# Screening indium-doped crystals for a given substitution energy

Among 8 indium-doped crystals, one with a substitution energy of -0.348 eV, within 0.020 eV, is sought. Calculations use PBE+D3(BJ) in CP2K, for one candidate at a time. The following table lists the distance to the site's neighbours of the candidates. All values come from earlier calculations.

```
candidate  crystal structure                      defect  mean distance to neighbours (Å)
Ga3SbAs2               I-4m2  In-doped, cell of 30 atoms                           2.6448
Ge5Sn3                  P3m1  In-doped, cell of 32 atoms                           2.6235
Cd4TeSe2S               P3m1  In-doped, cell of 32 atoms                           2.6618
Ga3Sb2As                Imm2  In-doped, cell of 30 atoms                           2.7368
GaAlAs2                P-4m2  In-doped, cell of 32 atoms                           2.6170
SiGeSn                  P3m1  In-doped, cell of 24 atoms                           2.7084
Ge                   diamond  In-doped, cell of 32 atoms                           2.5894
Cd3Se2S                P-3m1  In-doped, cell of 24 atoms                           2.8196
```

For indium-doped crystals, a larger distance to the site's neighbours mostly goes with a lower substitution energy. The search uses this trend to pick candidates.

First comes In-doped Ga3Sb2As. Its result is 0.184 eV. This lies above the target. We therefore try In-doped Cd3Se2S, whose distance to the site's neighbours is larger, at 2.8196 Å. Its result is -0.344 eV. This is the crystal that was looked for. The search took two runs.